The question was which of 9 crystals that contain selenium has a minimum direct gap of 1.85 eV, within 0.06 eV. The minimum direct gap was calculated with HSE06 in VASP 6.6.1, for one candidate at a time. Structural relaxation had been carried out beforehand with r2SCAN+D3(BJ).

The following table lists the mean atomic mass of each candidate, as already known:

```
candidate,structure,mean atomic mass (u)
ScInSe3,P3m1,79.3
Sb4Te3Se2S,Cm,106.0
ZrSnSe2S2,Pm,72.0
GeSnBi4Se8,Cm,118.5
Sb2Se3,C2/m,96.1
In4Se3S,P3m1,91.0
Ga4Se3S,P3m1,68.5
Al4Se3S,P3m1,47.1
TiSnSeS3,P3m1,57.0
```

The candidates were chosen with the help of earlier results for crystals that contain selenium, in which a higher mean atomic mass mostly goes together with a smaller minimum direct gap.

The search was started with GeSnBi4Se8, which gave 0.23 eV.

Too low, so the search moved to a lower mean atomic mass, choosing ZrSnSe2S2 at 72.0 u. It gave 1.24 eV.

Too low a result was obtained, and the next candidate, Al4Se3S, was picked for its lower mean atomic mass of 47.1 u. Its result is 3.02 eV.

A linear estimate from the last two results places the target at a mean atomic mass of about 63.5 u. The nearest remaining candidate is Ga4Se3S, at 68.5 u, which gave 1.84 eV.

This lies within the tolerance, and the search was stopped after four runs, with this crystal as the result.